**A target formation energy among crystals that contain titanium**

We search 11 crystals that contain titanium for a formation energy of -2.329 eV/atom, within 0.100 eV/atom, calculating one candidate after another with SevenNet-0 as implemented in SevenNet.

For reference, the following table lists the mean nearest-neighbour distance of each candidate, taken from earlier calculations.

```
candidate            mean nearest-neighbour distance (Å)
TiMo7 (P2/m)                                      2.6745
ZrHfTi2O8 (C222)                                  2.0000
Sr2HfTiO6 (Amm2)                                  2.0902
Ti4TeO3 (P-6m2)                                   2.2682
ZrTi2MoSi8 (C222)                                 2.5567
TiAlBi2O6 (Fm-3m)                                 2.0939
Sr2CaTi2O7 (I4mm)                                 2.0950
Ti2GaCo3 (P6_3/mmc)                               2.4754
TiNi (Pmma)                                       2.5413
TiCoSiGe (Pmn2_1)                                 2.3885
PbTiO3 (I4/mcm)                                   2.1293
```

Earlier work on crystals that contain titanium suggests a helpful rule for them: where the mean nearest-neighbour distance is larger, the formation energy is mostly higher as well. This guides the choice.

1. First up is Ti2GaCo3, which gives -0.446 eV/atom.
2. That is too high, so we turn to a crystal with a smaller mean nearest-neighbour distance: Sr2CaTi2O7, whose mean nearest-neighbour distance is 2.0950 Å. It gives -3.131 eV/atom.
3. From a linear estimate based on the last two results, the target lies at a mean nearest-neighbour distance of about 2.2086 Å. Among those left, Ti4TeO3 is nearest (2.2682 Å) and gives -1.747 eV/atom.
4. The last two results, joined by a straight line, suggest a mean nearest-neighbour distance of about 2.1954 Å. The closest remaining match is PbTiO3, with 2.1293 Å, giving -2.326 eV/atom.

That makes it the crystal the search was after, and it ends after four runs.